Adjustment of pressure to reach a set density for PtSn3Se2S6 (Cm)

The question was at which pressure the density of PtSn3Se2S6 (Cm) would be 5.494 g/cm³, with a tolerance of 0.020 g/cm³. It was answered by runs with r2SCAN+D3(BJ) in VASP 6.6.1. Only the settings 0, 1, 2 and 3 GPa were open to calculation.

The search began at 1 GPa, where the calculation gave 5.677 g/cm³. The result up to this point was too high. Because pressure raises the density, the setting was changed to 0 GPa. This gave 5.500 g/cm³. This met the tolerance, and the search stopped after two runs.